Using PBEsol in VASP 6.6.1, we vary the thickness of a film with (110) faces for AlN (zinc blende) until its mean nearest-neighbour distance comes to 1.8232 Å, within 0.0004 Å. Keep in mind that runs can be done only at 4.6, 6.2, 7.7 and 9.3 Å.

The first run, at 7.7 Å, gives 1.8426 Å. This is too high, and one run does not tell us which way to go. A second run at 6.2 Å gives 1.8243 Å. The step helped but did not go far enough. At 4.6 Å, further along, the result is 1.8233 Å. That is close enough to the target of 1.8232 Å, and the search stops.

All of the runs mentioned so far are collected below in the order they were made.

```
thickness (Å)  mean nearest-neighbour distance (Å)
7.7                                         1.8426
6.2                                         1.8243
4.6                                         1.8233
```